This entry records a search for the biaxial strain in the (010) plane at which SiGe3O8 (P2/m) has a density of 5.67 g/cm³, to within 0.01 g/cm³. All runs use PET-OMAD-S in UPET 0.3.1. Calculations could be carried out only at the following settings: 0, +0.8, +1.6 and +2.4 %.

The initial run at 0 % returned 5.74 g/cm³. Given that stretching a crystal usually lowers its density, a value that is too high indicates on which side the next setting should lie. Accordingly, +0.8 % was chosen and gave 5.67 g/cm³. The target is thus met within the tolerance, and the search concludes.